For Ga2TeS (P4/mmm), the pressure is changed until the lattice parameter c is 5.485 Å, within 0.008 Å. All runs are done with PBEsol in SIESTA. Only the values 0, 1, 2 and 4 GPa can be sampled in the calculations.

The search begins at 0 GPa, which gives 5.568 Å. The value is too high at this point. We moved to 2 GPa, since pressure usually shortens the lattice parameters. The new value is 5.512 Å.

The step went the right way. Going further, to 4 GPa, gives 5.470 Å. None of the available settings fits. The target of 5.485 Å lies between the results of the neighbouring settings 2 GPa and 4 GPa. Neither is close enough. The best is 4 GPa, which gives 5.470 Å. By a straight line, the target would be reached at about 3.3 GPa.